Picking one of the crystals that contain germanium by its density of states near the Fermi level

The task is to find, among 10 crystals that contain germanium, a crystal with a density of states near the Fermi level of 0.26 states/eV per atom give or take 0.01 states/eV per atom. We work through the candidates one by one, using r2SCAN+rVV10 in the unnamed plane-wave code. All calculations start from crystal structures relaxed with PBEsol. The table below lists the mean atomic mass of each candidate, which is already known.

| candidate | structure | mean atomic mass (u) |
|---|---|---|
| Sr2CrGeO6 | P-3m1 | 39.6 |
| Pd2Pt2Si3Ge | Pm | 95.0 |
| Ni2Pt2Si3Ge | Pm | 83.1 |
| Ni4Si3Ge | Pm | 49.0 |
| Ni3PtGe4 | Pm | 82.7 |
| Ti2Pt2Si3Ge | Pm | 80.3 |
| Pd4Si3Ge | Pm | 72.8 |
| Co2Pt2Si3Ge | Pm | 83.1 |
| Pt4Si3Ge | Pm | 117.2 |
| SiGe3Sn4 | Pm | 90.1 |

Earlier results show that, for crystals that contain germanium, the density of states near the Fermi level is mostly lower where the mean atomic mass is higher. This is the rule we use to pick candidates. The search opens with Pt4Si3Ge, whose calculated density of states near the Fermi level is 0.22 states/eV per atom. The value lies below the target, so we turn to Pd2Pt2Si3Ge, whose mean atomic mass of 95.0 u is lower. It comes out at 0.23 states/eV per atom. We are too low, which points to a crystal with a lower mean atomic mass. With 90.1 u, SiGe3Sn4 fits, and it gives 0.01 states/eV per atom. The result for SiGe3Sn4 moved away from the target, against the rule of thumb, so mean atomic mass is not all that matters. The search goes on. We are too low, which points to a crystal with a lower mean atomic mass. With 49.0 u, Ni4Si3Ge fits, and it gives 0.26 states/eV per atom. This is the crystal we were looking for.